Ru (hcp): finding the thickness of a film with (0001) faces that gives the wanted surface energy

The task: find the thickness of a film with (0001) faces at which Ru (hcp) has a surface energy of 2.464 J/m², within 0.010 J/m². We use MACE-MPA-0 in MACE for each run. Pick from 4.3, 8.6, 12.9 and 17.2 Å. Those are the only settings we can run.

The first run, at 17.2 Å, gives 2.679 J/m². Since the first setting was at the end of the list and gave a value that is too high, the remaining settings all lie on one side. We take 12.9 Å. The result is 2.678 J/m². Good direction, but we need more. At 4.3 Å the result is 2.469 J/m². This is close enough to the target of 2.464 J/m², and we stop after three runs.